Calculations with r2SCAN in VASP 6.6.1 are used to find the pressure at which the lattice parameter b of SiC (Pmma) is 3.414 Å, within 0.002 Å. Calculations can be carried out only at 0, 2, 4 and 8 GPa.

The initial run is made at 0 GPa and yields 3.421 Å. The current value is too high. It is known that pressure usually shortens the lattice parameters. The search therefore moves to 2 GPa, which yields 3.413 Å.

This value meets the target of 3.414 Å within the tolerance, and no further run is needed. Interpolation between the runs places the setting for exactly 3.414 Å at about 1.75 GPa.